Finding the strain along [001] under uniaxial stress that gives VPt (Pmma) a chosen maximum zone-centre phonon frequency without LO shift

Aim of this experiment: find the strain along [001] under uniaxial stress that brings the maximum zone-centre phonon frequency without LO shift of VPt (Pmma) to 236.18 cm⁻¹ (tolerance 1.00 cm⁻¹). Method: r2SCAN, as implemented in the unnamed code. No settings other than 0, +1.5, +3 and +4.5 % can be used for a run.

We begin with +1.5 %, which yields 245.41 cm⁻¹. That is too high. With one run we cannot tell which way to go, so a second run is made at 0 %. It gives 256.27 cm⁻¹. Drawing a straight line through the last two results, we expect the target near +2.8 %. The closest setting we can use is +3 %. It gives 235.73 cm⁻¹. This lies within the tolerance around the target of 236.18 cm⁻¹, so the search ends after three runs.